**Finding the biaxial strain in the (001) plane at which ZnIn2Se4 (Aem2) reaches a wanted mean nearest-neighbour distance**

For ZnIn2Se4 (Aem2), we ask which biaxial strain in the (001) plane gives a mean nearest-neighbour distance of 2.507 Å, with a tolerance of 0.001 Å, and answer it with PBEsol runs in VASP. Runs can be performed at -2.4, -1.2, 0, +1.2 and +2.4 %, but not at any intermediate setting.

Our first run is at 0 % and gives 2.519 Å.

Given that stretching a crystal usually moves its atoms apart, we step from a result that is too high to -1.2 %. There we find 2.513 Å.

The last two runs suggest, on a straight line, a setting of about -2.4 %. We use -2.4 % and get 2.507 Å.

That result meets the target of 2.507 Å within the tolerance, and we stop after three runs.

The runs are gathered in the table that follows, in the order they were performed.

```json
[
  {"strain (%)": 0, "mean nearest-neighbour distance (Å)": 2.519},
  {"strain (%)": -1.2, "mean nearest-neighbour distance (Å)": 2.513},
  {"strain (%)": -2.4, "mean nearest-neighbour distance (Å)": 2.507}
]
```